### AlInP2 (P-4m2): adjusting strain along [100] under uniaxial stress to reach a chosen basal-plane lattice thermal conductivity at 300 K

Goal: find the strain along [100] under uniaxial stress at which the basal-plane lattice thermal conductivity at 300 K of AlInP2 (P-4m2) reaches 36.5 W/(m K), within 0.1 W/(m K). We run PBEsol calculations in VASP. The setup allows runs at -3.6, -2.4, -1.2 and 0 % and at no other settings.

Starting point -3.6 %. Result: 35.5 W/(m K). The value from the first run, at an end of the range, is too low. The search therefore continues on the remaining side with -1.2 %, and the result is 37.2 W/(m K). From the last two runs a straight line gives roughly -2.2 %. We take -2.4 % as the nearest setting. Result: 36.5 W/(m K). This meets the target of 36.5 W/(m K), so no further runs are needed.

Here are the runs from this entry, in the order they ran.

| strain (%) | basal-plane lattice thermal conductivity at 300 K (W/(m K)) |
|---|---|
| -3.6 | 35.5 |
| -1.2 | 37.2 |
| -2.4 | 36.5 |